The task was to find which of 12 crystals that contain oxygen had an effective electron mass of 0.20 mₑ, within 0.02 mₑ. The effective electron mass was calculated with LDA in GPAW 26.7.0 for one candidate at a time. The geometries came from an earlier relaxation with PBEsol. Earlier calculations had given the band gap for every candidate. The values were as follows.

| candidate | structure | band gap (eV) |
|---|---|---|
| SrCaSn2O6 | P4/mmm | 1.4 |
| Si3GeO8 | P2/m | 3.8 |
| GeSb2O6 | P-31m | 1.5 |
| TiGeO4 | F-43m | 4.2 |
| SnSb2O6 | P-31m | 1.0 |
| HfGeO4 | Amm2 | 4.3 |
| SiGeSn2O8 | Pm | 1.4 |
| CdSnO3 | R32 | 0.4 |
| Ba2ScTaO6 | Pmm2 | 1.1 |
| GeSn3O8 | P2/m | 0.8 |
| Li2Ga2TeO3 | C2 | 1.8 |
| SiCO4 | P2_1 | 6.3 |

The choice of the next candidate followed earlier results for crystals that contain oxygen, in which a larger band gap was mostly accompanied by a larger effective electron mass.

The search began with Li2Ga2TeO3. Its effective electron mass was calculated as 0.36 mₑ.

The result was above the target, and we moved to a smaller band gap with GeSb2O6 (1.5 eV), which gave 0.48 mₑ.

GeSb2O6 did not follow the rule of thumb, and its result ended further from the target. The band gap therefore did not fully decide the outcome, and we carried on. Since the value was too high, the next candidate had a smaller band gap. This was SnSb2O6, with a band gap of 1.0 eV, and it gave 0.36 mₑ.

Since the value was too high, the next candidate had a smaller band gap. This was GeSn3O8, with a band gap of 0.8 eV, and it gave 0.18 mₑ.

This crystal met the requirement, and no further candidates were checked.